To find out which biaxial strain in the (001) plane brought the minimum direct gap of K3Sb (Fm-3m) to 1.871 eV (within 0.008 eV), I did a series of calculations in GPAW with PBE0@PBE. The geometries came from an earlier relaxation with r2SCAN. Only the settings 0, +1.2, +2.4 and +3.6 % were available for runs, so I could not check anything in between.

My first run was at 0 %. It gave 1.923 eV.
The result from the first run, made at an end setting, was too high. Because no setting existed past that end, the search could only continue in one direction, and +1.2 % gave 1.876 eV.
The result was within the tolerance, which ended the search after two runs.